Target surface energy: 1.34 J/m², within 0.10 J/m². Candidates: 11 films with (10-10) faces. Calculated one by one, PBE, GPAW 26.7.0. Earlier calculations give the mean nearest-neighbour distance of each candidate. They are listed below.

```
candidate       crystal structure    film  mean nearest-neighbour distance (Å)
Na2BrCl(10-10)               R-3m  10.8 Å                                 2.74
VGaC2(10-10)               P6_3mc  11.4 Å                                 1.90
FeGe(10-10)                P6/mmm  11.5 Å                                 2.44
ZnS(10-10)               wurtzite   6.7 Å                                 2.27
CuPt(10-10)                  R-3m   4.7 Å                                 2.56
ZrN(10-10)              NiAs type   8.3 Å                                 2.25
Zn(10-10)                     hcp   6.8 Å                                 2.63
NbC(10-10)               P6_3/mmc   6.4 Å                                 2.09
CaMgS2(10-10)                R-3m   6.7 Å                                 2.51
TaNb2C3(10-10)              P-3m1   5.5 Å                                 2.05
SiC(10-10)              NiAs type  10.0 Å                                 2.00
```

Earlier results on films with (10-10) faces: as the mean nearest-neighbour distance rises, the surface energy mostly falls. A larger mean nearest-neighbour distance usually means a lower surface energy. This guides which candidate to try. First candidate: VGaC2(10-10). Surface energy: 1.62 J/m². The value is too high. With a larger mean nearest-neighbour distance of 2.00 Å, SiC(10-10) is next and gives 2.99 J/m². SiC(10-10) moved away from the target, against the rule of thumb. So mean nearest-neighbour distance is not all that counts. Search continues. Over target, so larger mean nearest-neighbour distance next. Candidate CaMgS2(10-10), mean nearest-neighbour distance 2.51 Å. Result: 0.88 J/m². Linear estimate: mean nearest-neighbour distance near 2.40 Å. Nearest remaining candidate is FeGe(10-10), at 2.44 Å. Got 1.34 J/m². This is the one. We stop here.